We want to find, among 16 films that contain indium, one whose electron affinity is 3.102 eV to within 0.040 eV. Each candidate is calculated in turn with HSE06 in VASP 6.6.1. Earlier calculations already give the band gap of each candidate, as listed in the table below.

```
candidate	crystal structure	film	band gap (eV)
In2GeTe(110)	I-42d	9.0 Å	1.32
AlInP2(110)	I-42d	6.0 Å	1.40
InAg2BS4(100)	I-4	13.9 Å	2.33
In2S3(11-20)	R-3c	6.6 Å	1.88
InHgPSe(11-20)	R3m	12.6 Å	1.39
InAlN2(010)	Pna2_1	16.6 Å	2.55
AlInAs2(11-20)	P3m1	8.3 Å	2.15
InBiO3(11-20)	R3c	11.7 Å	3.69
ZnInAgTe3(010)	Cm	8.9 Å	2.03
ZnInAsTe(11-20)	R3m	10.7 Å	1.52
Mg2InCuS4(100)	I-42m	14.0 Å	2.30
ScInSe2(11-20)	R3m	9.6 Å	1.44
Ga2In3P5(100)	I-4m2	4.0 Å	2.23
ZnInAsSe(11-20)	R3m	16.7 Å	1.56
In4AsP3(11-20)	P3m1	10.5 Å	1.85
LiInSi2O6(001)	C2/c	10.1 Å	3.46
```

Since earlier results for films that contain indium show that those with a larger band gap mostly have a smaller electron affinity, we let the band gap guide which candidate comes next.

For InAlN2(010), the first candidate, the calculation yields 3.683 eV. That is too high, so a crystal with a larger band gap is next: LiInSi2O6(001), whose band gap is 3.46 eV. It gives 3.714 eV. For LiInSi2O6(001) the result went away from the target despite its band gap, a reminder that the rule of thumb is only rough. The search continues. Because the result is too high, we choose InBiO3(11-20) next, whose band gap of 3.69 eV is larger. Its value is 3.127 eV. Since the result agrees with the target value, 3.102 eV, within the tolerance, this is the crystal we wanted.